The minimum optical phonon frequency should be 61.0 cm⁻¹, within 4.0 cm⁻¹. Candidates: 15 crystals of space group P3m1, calculated in turn with r2SCAN in the unnamed code.

Each candidate's mean nearest-neighbour distance is already known from earlier calculations, as listed below.

| candidate | mean nearest-neighbour distance (Å) |
|---|---|
| AlIn5As3P3 | 2.54 |
| Al6Sb3As2P | 2.51 |
| SiPbC2 | 1.97 |
| TiAlAg | 2.82 |
| Zn2HgTe2Se | 2.58 |
| NiCuSn | 2.52 |
| Al2BiAs | 2.54 |
| Ga2In4Sb3As3 | 2.64 |
| Al4PN3 | 1.94 |
| Zn3CdTe2Se2 | 2.55 |
| HfMoSi | 2.53 |
| ZnHgTeSe | 2.61 |
| HfTa3Al2C2 | 2.36 |
| Al3PN2 | 1.96 |
| AlGa2InAs4 | 2.48 |

In earlier results for crystals of space group P3m1, mean nearest-neighbour distance and minimum optical phonon frequency mostly move in opposite directions: a larger mean nearest-neighbour distance goes with a lower minimum optical phonon frequency. The next candidate is chosen on that basis.

First candidate: Zn2HgTe2Se, minimum optical phonon frequency 25.6 cm⁻¹. The result is too low. Moving to a smaller mean nearest-neighbour distance, AlGa2InAs4 at 2.48 Å gives 43.1 cm⁻¹. From the last two results on a straight line, the target lies at about 2.38 Å in mean nearest-neighbour distance. The run on HfTa3Al2C2 (2.36 Å) gives 63.3 cm⁻¹. This crystal meets the target within the tolerance. The search stops here.